For PtSe2 (sheet), the density of states near the Fermi level depends on the share of Se replaced by P. Runs with PBE in CP2K find the share of Se replaced by P that gives 0.18 states/eV per atom, within 0.01 states/eV per atom. Calculations can be done at 0, 4.17, 7.14 and 12.5 % and at no other setting.

First run at 4.17 %. Result: 0.12 states/eV per atom. This is too low. The direction is not yet known, so a second run is made at 7.14 %. It gives 0.18 states/eV per atom. This is within the tolerance. The search ends.